This search looks for the shear strain between [100] and [010] at which AlGaIn3P5 (Imm2) has a band gap of 0.986 eV, within 0.009 eV. Each run uses PBEsol in VASP 6.6.1. Runs are available only at 0, +1.8, +3.6 and +5.4 %.

The first run, at 0 %, gives 1.084 eV.
The starting setting was the most extreme one available. Its value exceeded the target. Settings on the far side do not exist, so the search moved the other way. With +3.6 %, the value is 1.003 eV.
The direction was right, and the step was too small. At +5.4 %, further on, the result is 0.959 eV.
The settings +3.6 % and +5.4 % are neighbours. The target of 0.986 eV lies between their results. Neither result is within the tolerance. The closer one is +3.6 %, with 1.003 eV. A straight line between the two results reaches the target at about +4.3 %.

Each run described above appears in the table below. The order is the order of computation.

```
strain (%),band gap (eV)
0,1.084
3.6,1.003
5.4,0.959
```